# Which of the crystals that contain zinc comes closest to the target transverse speed of sound

Using SevenNet-l3i5 in SevenNet 0.13.0, we searched among 9 crystals that contain zinc for one whose transverse speed of sound is 2.4 km/s, allowing a deviation of 0.1 km/s, and calculated the candidates one by one. Below, each candidate appears with its mean atomic mass, which was available from the outset.

```
candidate	structure	mean atomic mass (u)
ZnSiO3	R3c	28.29
ZnGaInTe4	I-4	108.62
Zn3Cd2Se2S3	R3m	67.51
ZnAl4SnO8	C2/m	30.00
Sc4ZnCdO8	F-43m	34.69
Hf2ZnO5	Cmcm	62.79
ZnNiB	Pmn2_1	44.96
MgZn3Se4	Pm-3m	67.04
MgZnTeSe	Pmm2	74.06
```

The selection was guided by the trend seen earlier for crystals that contain zinc, in which a higher mean atomic mass mostly comes with a lower transverse speed of sound.

1. We began with MgZnTeSe and obtained a transverse speed of sound of 2.0 km/s.
2. The result was too low. We therefore chose a candidate with a lower mean atomic mass, Hf2ZnO5 with 62.79 u, and obtained 2.6 km/s.
3. The last two results, joined by a straight line, suggest a mean atomic mass of about 66.55 u. The nearest remaining candidate is MgZn3Se4 (67.04 u), for which we found 2.4 km/s.

This is the crystal that was sought, so the search ended here after three runs.